Screening of crystals of four elements by density

The question is which of 8 crystals of four elements has a density of 3.88 g/cm³, within 0.10 g/cm³. Candidates were calculated one after another with LDA+U using the unnamed code.

Each candidate's mean atomic mass, known beforehand, is shown below.

```
candidate  structure  mean atomic mass (u)
KHf2BiO6       I-42m                    70
La2MgTiO6        R-3                    45
KZr2BiO6       I-42m                    53
Sr4TiSnO8       C2/m                    46
La2MgHfO6        R-3                    58
La2MgSiO6        R-3                    43
SiGeN2O         P2_1                    29
SrCaZr2O6     P4/mmm                    41
```

The selection was guided by earlier results for crystals of four elements, in which a higher mean atomic mass is mostly accompanied by a higher density. The calculation for Sr4TiSnO8, taken first, gave 5.61 g/cm³. This result is too high, so a candidate with a lower mean atomic mass was taken next: SiGeN2O, with a mean atomic mass of 29 u. It gave 3.81 g/cm³. This crystal was therefore identified as the one sought, after two runs.